Search among crystals of space group Imm2 that contain tellurium for a crystal with a set minimum optical phonon frequency

Among 14 crystals of space group Imm2 that contain tellurium, a crystal with a minimum optical phonon frequency of 98.1 cm⁻¹, within 2.0 cm⁻¹, is sought. Candidates are calculated one after the other with PET-OMat-S in UPET. The bulk modulus of each candidate, as known from earlier calculations, is listed in the following table.

```
candidate,bulk modulus (GPa)
Ta2GeTe,141.4
MgHg2Te2Se,36.0
Hg5TeSe2S2,41.6
Mg3TeSeS,43.8
Mg5TeSe3S,44.0
Zn2HgTe3,38.7
MgHg2Te3,32.4
ZnCdHgTe3,36.1
CrFeTe2,40.9
MgCd2Te2S,39.7
Cd3TeSeS,43.2
Zn3TeSeS,54.1
Zn3Te2Se,46.5
MgZnHgTe3,36.5
```

The selection is guided by a trend seen in earlier results for crystals of space group Imm2 that contain tellurium: where the bulk modulus is higher, the minimum optical phonon frequency is mostly higher as well.

A first calculation was made for ZnCdHgTe3, giving 26.3 cm⁻¹. Since the result was too low, Zn3TeSeS was chosen next for its higher bulk modulus of 54.1 GPa. A value of 54.0 cm⁻¹ was obtained. The value is too low. The search moves to a higher bulk modulus. For Ta2GeTe, with 141.4 GPa, the result is 98.5 cm⁻¹. The target of 98.1 cm⁻¹ is met by this crystal, so the search is ended here.